Which of 13 crystals that contain rubidium has a band gap of 1.7 eV, within 0.2 eV? Candidates are calculated one after another with HSE06, run in VASP. Structures were relaxed beforehand with r2SCAN, not with the method used here.

Listed below is the mean atomic mass of each candidate, known beforehand.

| candidate | structure | mean atomic mass (u) |
|---|---|---|
| CsRb2ScF6 | I4/m | 46.3 |
| RbHgF3 | cubic perovskite | 68.6 |
| RbMgSb | P4/nmm | 77.2 |
| Rb2CdSeSO6 | R-3m | 44.6 |
| CsRbAgSbCl6 | F-43m | 66.1 |
| Rb3LiO2 | Pn-3m | 49.2 |
| RbMgCl3 | P6_3/mmc | 43.2 |
| Rb2TiCl6 | Fm-3m | 47.9 |
| Rb2NbBiO6 | Fm-3m | 56.9 |
| RbKInCuCl6 | F-43m | 51.6 |
| RbZnBi | P4/nmm | 119.9 |
| Rb2CoF6 | Fm-3m | 38.2 |
| RbKInCuCl6 | R-3m | 51.6 |

Earlier results for crystals that contain rubidium show that those with a higher mean atomic mass mostly have a smaller band gap. This was used to guide the choice.

First candidate: Rb2TiCl6. Result: 3.5 eV.

To bring the result down, CsRbAgSbCl6 is calculated next, with a higher mean atomic mass of 66.1 u. It gives 2.2 eV.

From a straight line through the two latest results, a mean atomic mass of about 73.1 u is expected to meet the target. RbMgSb, with 77.2 u, is nearest among the remaining ones. Result: 1.6 eV.

This crystal matches the target, so the search is stopped. Total: three runs.